The question addressed is which of 10 crystals that contain niobium reaches a refractive index of 2.27, within 0.02. The refractive index is obtained candidate by candidate from r2SCAN+D3(BJ)-ATM calculations in the unnamed plane-wave code. The candidates and their band gap, as known from earlier calculations, are given in the table below.

| candidate | band gap (eV) |
|---|---|
| NbCu3Se4 (P-43m) | 1.5 |
| CsKNb2O6 (R3m) | 3.2 |
| KNbO3 (R3m) | 2.7 |
| Nb2O5 (C2/m) | 2.7 |
| Ba3TaNbO8 (R3m) | 5.3 |
| Sr2NbAlO6 (Fm-3m) | 3.5 |
| KNbO3 (P4mm) | 2.0 |
| NbCu3S4 (P-43m) | 1.8 |
| LiNbO2 (P6_3/mmc) | 1.9 |
| KLiNb2O6 (R3m) | 3.0 |

The choice of candidates is guided by earlier results for crystals that contain niobium, in which a larger band gap mostly accompanies a lower refractive index. Starting with NbCu3Se4, one obtains a refractive index of 2.67. As the result exceeds the target, the next candidate should have a larger band gap. KLiNb2O6, at 3.0 eV, is chosen and yields 2.16. As the result falls short of the target, the next candidate should have a smaller band gap. Nb2O5, at 2.7 eV, is chosen and yields 2.18. Since the result is too low, the search moves to a smaller band gap. The candidate KNbO3 (P4mm), whose band gap is 2.0 eV, gives 2.26. This result matches the target within the tolerance, so the crystal is the one being looked for. The search required four runs.